### Finding the biaxial strain in the (11-20) plane that gives GeTe (R3m) the maximum zone-centre phonon frequency without LO shift we want

We now use GPAW 26.7.0 and PBEsol to find out at what biaxial strain in the (11-20) plane the maximum zone-centre phonon frequency without LO shift of GeTe (R3m) comes to 126.89 cm⁻¹, allowing a tolerance of 0.70 cm⁻¹. Each calculation has to use one of the settings listed here: 0, +1, +2 and +3 %.

Starting at 0 %, we obtain 117.66 cm⁻¹.

Our first run sat at one end of the range of settings, and the value it gave was too low. The only way forward is towards the other end, so we try +2 % next and obtain 126.97 cm⁻¹.

This is within the tolerance, so the search ends here.

For the record, interpolation between the runs puts exactly 126.89 cm⁻¹ at about +1.98 %.